# Crystals that contain tantalum: screening by formation energy

Goal: which of 10 crystals that contain tantalum has a formation energy of −2.948 eV/atom, within 0.100 eV/atom? Formation energy calculated one candidate at a time, with LDA in VASP 6.6.1. Below is the mean nearest-neighbour distance for every candidate, taken from earlier calculations.

```
candidate      structure  mean nearest-neighbour distance (Å)
TaCrWC             P-6m2                                 2.26
TaMo3C4            Pm-3m                                 2.17
TiTaNbAl9             Cm                                 2.67
Ti2TaRu3          P4/mmm                                 2.63
TaNbAs2             Imm2                                 2.59
ZrTaNb2W2           Pmma                                 2.80
TiTaW2              Cmm2                                 2.70
Ba4Sc2TaNbO12     I4/mmm                                 2.15
La2ScTa             Pmm2                                 3.11
Ta3NbC4             R-3m                                 2.21
```

We pick using a trend seen before in crystals that contain tantalum. Those with a larger mean nearest-neighbour distance mostly have a higher formation energy. The trend is not assumed beyond crystals that contain tantalum.

Started with Ba4Sc2TaNbO12. Got −3.514 eV/atom. Too low a result points to a larger mean nearest-neighbour distance, and TaCrWC, at 2.26 Å, is calculated next, yielding 0.070 eV/atom. Linear estimate: mean nearest-neighbour distance near 2.17 Å. Nearest remaining candidate is TaMo3C4, at 2.17 Å. Got −0.100 eV/atom. End of search. Going by the results and the rule used, the mean nearest-neighbour distance we want is between 2.15 Å and 2.17 Å. No candidate left to try is in that window. Nearest so far: Ba4Sc2TaNbO12 (−3.514 eV/atom).